We search 13 crystals of space group P-6m2 that contain nitrogen for an elastic constant C12 of 162.53 GPa within 5.00 GPa. The elastic constant C12 of each candidate is calculated separately with MACE-MPA-0 in MACE. For each candidate, the volume per atom has been calculated before. These values are summarised in the table that follows.

\begin{tabular}{lr}
\hline
candidate & volume per atom (Å³) \\
\hline
Zr2HfNbN4 & 11.642 \\
WMo7N8 & 9.936 \\
RuMo3N4 & 9.883 \\
NbMo3N4 & 10.242 \\
Zr2TaNbN4 & 11.386 \\
TaNb4N5 & 10.911 \\
ZrHf5N6 & 11.766 \\
Ga2CuSiN4 & 10.481 \\
V2SiS2N2 & 11.702 \\
Nb2WCN2 & 10.737 \\
TiNb2N3 & 10.566 \\
Nb2MoCN2 & 10.865 \\
VMo2N3 & 9.650 \\
\hline
\end{tabular}

Among crystals of space group P-6m2 that contain nitrogen, a larger volume per atom mostly goes with a lower elastic constant C12. This is known from earlier results. We use it to choose the next candidate.

Candidate 1 is Ga2CuSiN4. Its elastic constant C12 is 204.19 GPa. Since the value is too high, TaNb4N5 is taken next for its larger volume per atom of 10.911 Å³. The result is 277.85 GPa. The value for TaNb4N5 went the wrong way. This shows that the volume per atom is not the only factor. Since the value is too high, ZrHf5N6 is taken next for its larger volume per atom of 11.766 Å³. The result is 157.64 GPa. The result agrees with the target of 162.53 GPa within the tolerance. This crystal is the one looked for.